For In (I-43d), the biaxial strain in the (001) plane is sought at which the volume per atom equals 26.303 Å³, with a tolerance of 0.020 Å³. The values are obtained from calculations with r2SCAN in VASP 6.6.1. The set of permitted settings comprises -3, -2, -1 and 0 % and nothing beyond these.

The starting point is 0 %, which gives 26.530 Å³.

The result so far is too high. The relation that stretching a crystal usually gives it more volume determines the side on which the search continues, and the calculation at -1 % yields 26.298 Å³. The target is thereby reached within the tolerance, and the search closes after two runs.